Adjusting the biaxial strain in the (0001) plane to reach a required mean nearest-neighbour distance of Nb3VSe4S4 (P-3m1)

At which biaxial strain in the (0001) plane does the mean nearest-neighbour distance of Nb3VSe4S4 (P-3m1) come to 2.4839 Å, within 0.0010 Å? This was determined from PBE+D3(BJ) calculations in GPAW. Only a fixed set of settings can be used for the runs, namely -2, -1, 0, +1 and +2 %.

The initial run was done at +2 % and yields 2.5022 Å. The value so far is too high. Since stretching a crystal usually moves its atoms apart, the next run uses +1 %, which gives 2.4963 Å.

From a straight line through the two most recent results, the target should be met near -1.1 %. The run was made at -1 %, the nearest possible setting, giving 2.4845 Å. The run at -1 % gives 2.4845 Å, which is within the tolerance. The search is therefore complete after three runs.